Exercise: at which pressure does the density of ZnS (zinc blende) reach 4.47 g/cm³, within 0.02 g/cm³? Calculations with PBE in VASP answer this. Runs are possible only at 0, 2.5, 5, 7.5 and 10 GPa.

Run 1, at 0 GPa, gives 4.01 g/cm³. The value is too low. We know that pressure raises the density, so 5 GPa is the setting to try, and it yields 4.27 g/cm³. The last two runs, joined by a straight line, meet the target at about 8.8 GPa. At 10 GPa, the nearest setting, the result is 4.48 g/cm³. Close enough to 4.47 g/cm³, within the tolerance. Done.